This entry records a search for the number of layers that brings the minimum direct gap of MoS2 (R3m) to 1.65 eV, with a tolerance of 0.02 eV. Each run uses LDA in SIESTA. Results can only be obtained for 1, 2, 3 and 4 layers.

At 1 layer, the first calculation gives 1.87 eV.

A value above the target from the first run, taken at an end of the range, leaves only one direction open. Next in that direction is 2 layers, with a result of 1.76 eV.

Still short of the target, though in the right direction. Going further, to 4 layers, gives 1.57 eV.

Between 2 layers and 4 layers the value must pass the target. At 3 layers, in between, the result is 1.66 eV.

This meets the target within the tolerance, so the search is complete after four runs.

For reference, the runs are summarised here in the sequence in which they were made.

```
layers  minimum direct gap (eV)
1                          1.87
2                          1.76
4                          1.57
3                          1.66
```